Among 13 crystals that contain germanium, one with a Young's modulus of 162.75 GPa, within 9.00 GPa, is to be found. Candidates are calculated one at a time with PBEsol in the unnamed code.

Known volume per atom of the candidates, from previous calculations:

| candidate | volume per atom (Å³) |
|---|---|
| Ti3TaSi2Ge2 (Pmmm) | 15.2 |
| Si2Ge3C (P3m1) | 18.2 |
| Pt6SiGe2 (P-62m) | 14.9 |
| CoGe2 (fluorite) | 14.5 |
| Ti3MoGe2 (P-3m1) | 15.0 |
| Si2GeSn3N8 (Cm) | 11.0 |
| Ge3Sn3N8 (Imm2) | 11.6 |
| Ti6SiGe2 (P-62m) | 15.7 |
| SiGe2Pb3 (P3m1) | 31.0 |
| Si3Ge3N8 (Cc) | 11.5 |
| MgCdGe (half-Heusler) | 21.7 |
| Si3GeSn2N8 (Cc) | 12.7 |
| Ti3NbSi2Ge2 (Pmmm) | 15.2 |

Among crystals that contain germanium, a larger volume per atom has mostly gone with a lower Young's modulus in earlier results. The choice is guided by this. First candidate: Si3GeSn2N8. Result: 210.78 GPa. Too high. Next comes Ti6SiGe2, whose volume per atom is larger (15.7 Å³). Result: 208.06 GPa. The value lies above the target. A larger volume per atom is therefore sought, and Si2Ge3C, at 18.2 Å³, gives 142.79 GPa. Result of the search: no match. The volume per atom of the wanted crystal is bounded by the results so far and by the search rule to the range from 15.7 Å³ to 18.2 Å³. The untried candidates include no crystal in this range. The closest value, 142.79 GPa, was obtained for Si2Ge3C.